## Finding the biaxial strain in the (0001) plane that gives Sc2AlInN4 (R3m) a chosen mean nearest-neighbour distance

Using PBEsol in VASP, we search for the biaxial strain in the (0001) plane at which the mean nearest-neighbour distance of Sc2AlInN4 (R3m) equals 2.1974 Å, give or take 0.0009 Å. Since calculations could be done at 0, +0.5, +1 and +1.5 % only, the question must be answered among these values.

We begin at 0 % and obtain 2.1862 Å.

With the value too low, the relevant fact is that stretching a crystal usually moves its atoms apart. Accordingly the next run uses +1 %, giving 2.1979 Å. This meets the target: at +1 % the result is 2.1979 Å, after two runs in all.